Calculations with r2SCAN in the unnamed plane-wave code are used to find the biaxial strain in the plane normal to [001] that brings the shortest interatomic distance of ZnS (zinc blende) to 2.337 Å within 0.001 Å. Calculations are available only at the following settings: 0, +0.5, +1, +1.5, +2, +2.5 and +3 %.

An initial run is made at 0 % and gives 2.334 Å.

With the result too low, the next setting is chosen on the side indicated by physics: stretching a crystal usually moves its atoms apart. The run at +1 % returns 2.340 Å.

Using a linear estimate from the last two runs, the target lies at about +0.50 %. The nearest available setting, +0.5 %, gives 2.337 Å.

This satisfies the tolerance, and the search is concluded.